Aim: find the biaxial strain in the (001) plane at which ZrHfNi2Si4 (Pm) has a density of 7.12 g/cm³ (tolerance 0.02 g/cm³). Method: PET-OMat-S, run in UPET. The available settings are -3, -1.5, 0, +1.5 and +3 %. No runs are possible between or beyond them.

Starting at 0 % gives 7.22 g/cm³. As the value is too high and stretching a crystal usually lowers its density, the search moves to +3 %. This gives 7.03 g/cm³. Drawing a straight line through the last two points puts the target near +1.6 %. The closest setting on offer is +1.5 %. Result: 7.13 g/cm³. Inside the tolerance, so search finished. Total: three runs.